**Finding a crystal with a given ionisation energy among films that contain indium**

Using PBEsol+D3(BJ) in GPAW 26.7.0, I calculate the ionisation energy of 13 films that contain indium one at a time until one reaches 5.575 eV within 0.040 eV. The crystal structures used here had been relaxed beforehand with PBEsol. The table gives the band gap of each candidate, taken from earlier calculations.

```
candidate            crystal structure                     film  band gap (eV)
In3SbAsP(010)                     Imm2                    8.7 Å           0.73
In2SbP(11-20)                      R3m                    6.6 Å           0.29
Sr2InPO6(110)                    Fm-3m                   10.9 Å           0.28
GaIn4P5(100)                      Imm2                    8.2 Å           1.23
Ga3InO6(100)                         –  12 Å, In at the surface           2.13
In20As3P15N2(11-20)                  –   10 Å, N at the surface           0.82
AlInAs2(11-20)                     R3m                   10.4 Å           0.79
InAs(110)                  zinc blende                   10.8 Å           0.70
LiInSe2(110)                     I-42d                    6.3 Å           1.81
AlIn2SbP2(100)                    Imm2                    4.2 Å           1.50
GaInP2(11-20)                      R3m                    4.0 Å           1.80
In2PN(11-20)                      P3m1                    7.6 Å           0.71
InAgSe2(100)                    P4/nmm                    7.9 Å           0.17
```

Among films that contain indium, a larger band gap has mostly gone with a higher ionisation energy in earlier results, and this guides my choice. My first run is for GaIn4P5(100), and the result is 5.268 eV. Since this falls short, the next candidate should have a larger band gap. I choose AlIn2SbP2(100), at 1.50 eV, and get 5.033 eV. With AlIn2SbP2(100) the result went the wrong way, which shows that the band gap is not the only factor. I carry on. Since the value is below the target, the next candidate has a larger band gap: Ga3InO6(100) at 2.13 eV, giving 6.745 eV. From the last two results, a linear estimate puts the target at a band gap of about 1.70 eV. Among the remaining crystals, GaInP2(11-20) is closest with 1.80 eV. It gives 5.544 eV. That matches the target of 5.575 eV within the tolerance, and I stop after four runs.